Calculations with r2SCAN, run in the unnamed plane-wave code, are used here to find the biaxial strain in the (100) plane that brings the band gap of CsNbWO6 (Imma) to 2.93 eV within 0.01 eV. Runs are possible at 0, +1.5, +3 and +4.5 %, and at no other settings.

The search opens at 0 %, with a result of 3.13 eV. With the first run at a limit of the range and its value too high, the remaining candidates all lie on one side. Trying +3 % next gives 3.01 eV.

A straight line through the last two runs reaches the target at about +5.0 %. The nearest available setting is +4.5 %, which gives 2.93 eV. This lands close enough to the target of 2.93 eV, and the search stops there.